**Finding the pressure that gives MgHgPb3Te5 (R3m) a chosen mean nearest-neighbour distance**

At which pressure does the mean nearest-neighbour distance of MgHgPb3Te5 (R3m) come to 3.0259 Å, within 0.0060 Å? We determine this with PBE in VASP. The available settings are 0, 2, 4 and 6 GPa, and no others.

The first run, at 0 GPa, gives 3.1432 Å. The value so far is too high. Since pressure usually brings the atoms closer together, the next run moves to 2 GPa, which gives 3.0981 Å. A straight line through the last two runs reaches the target at about 5.2 GPa. The nearest available setting is 6 GPa, and it gives 3.0282 Å. This is close enough to the target of 3.0259 Å, which ends the search after three runs.